## VSbC2 (single layer): choosing the biaxial strain in its plane to reach a given band gap

To find the biaxial strain in its plane that gives VSbC2 (single layer) a band gap of 0.556 eV within 0.005 eV, I ran a series of PBEsol calculations with Quantum ESPRESSO. I could run the calculations only at the following settings: -1.2, 0, +1.2 and +2.4 %.

My first calculation was made at +1.2 % and gave 0.592 eV. The result lay above the target, and with only one run the direction was unclear. A run at 0 % gave 0.628 eV. The last two runs, joined by a straight line, point to about +2.4 %. I therefore calculated at +2.4 % and obtained 0.555 eV. With this value inside the tolerance, I ended the search, having made three runs.

All of the calculations discussed above are summarised in the following table in order of execution.

```
strain (%)  band gap (eV)
1.2                 0.592
0                   0.628
2.4                 0.555
```